**Selecting from crystals that contain tin by their Young's moduli**

Which of 10 crystals that contain tin has a Young's modulus of 94.2 GPa, within 7.0 GPa? To find out, the Young's modulus is calculated with PET-OMAD-S in UPET 0.3.1 for one candidate at a time. Earlier calculations give the mean nearest-neighbour distance of each candidate, as listed in the following table.

| candidate | structure | mean nearest-neighbour distance (Å) |
|---|---|---|
| Hf3Sn3N8 | R-3m | 2.114 |
| Ba2GeSn5 | Amm2 | 3.098 |
| Sn2Pb2Se3S | I4/mmm | 2.959 |
| YNb5VSn6 | Cmm2 | 2.869 |
| Ge5Sn2Pb3 | R3m | 2.685 |
| Si4GeSn | I-4m2 | 2.411 |
| SnPb3Te3Se | P4/mmm | 3.104 |
| Sn2AsP | P4/mmm | 2.808 |
| SiGeSnN4 | Cm | 1.904 |
| Si7Sn | P-4m2 | 2.390 |

Among crystals that contain tin, a larger mean nearest-neighbour distance has mostly gone together with a lower Young's modulus in earlier results, and the search makes use of this.

Calculated first, Sn2Pb2Se3S has a Young's modulus of 59.9 GPa. With the last value too low, Sn2AsP is taken next, as its mean nearest-neighbour distance (2.808 Å) is smaller. The calculation yields 93.7 GPa. With this result inside the tolerance, the search among the crystals stops here.